For Ti3Co3Si2Ge (P-6), I searched for the strain along [1-100] under uniaxial stress that brings the transverse strain to 0.684 % ± 0.070 %. All runs used LDA in SIESTA. I can only run calculations at the following settings: -2.4, -1.2, +1.2 and +2.4 %.

I started at +1.2 % and obtained -0.359 %. The last value was too low. Because a crystal that is stretched in one direction usually shrinks across it, I chose -2.4 % for the next run, and it gave 0.732 %. The result lies within the tolerance of the target, so no further runs are needed.